The question here is which biaxial strain in the (001) plane brings the density of Ti4Co4NiRu (P4/mmm) to 7.752 g/cm³ within 0.020 g/cm³. It is answered with r2SCAN calculations in VASP. The choice is limited to -1.5, -0.75, 0, +0.75 and +1.5 %, because runs were possible only at these settings.

Starting at 0 % gives a value of 7.708 g/cm³. Up to this point the value was too low. It is known that stretching a crystal usually lowers its density, so the search moved to −1.5 % and obtained 7.862 g/cm³.

A straight line through the last two runs reaches the target at about −0.43 %. The nearest available setting is −0.75 %, which gives 7.787 g/cm³. Settings −0.75 % and 0 % are neighbours, and their results bracket 7.752 g/cm³. Since neither result falls within the tolerance, no setting was found. The closest result, 7.787 g/cm³, belongs to −0.75 %. A linear estimate places the target at about −0.42 %.